The aim of this search is to find the biaxial strain in the (0001) plane at which the density of Al2PN (P3m1) reaches 2.707 g/cm³, within 0.004 g/cm³. The question is answered with PBEsol calculations in VASP 6.6.1. It should be kept in mind that the runs are restricted to the settings -1, -0.5, 0, +0.5 and +1 %.

The initial run is made at 0 % and gives 2.749 g/cm³. So far the value is too high. Since stretching a crystal usually lowers its density, the next setting should lie on the side that corrects this, and +1 % was chosen. It gave 2.709 g/cm³. This is within the tolerance, and the search ends here after two runs.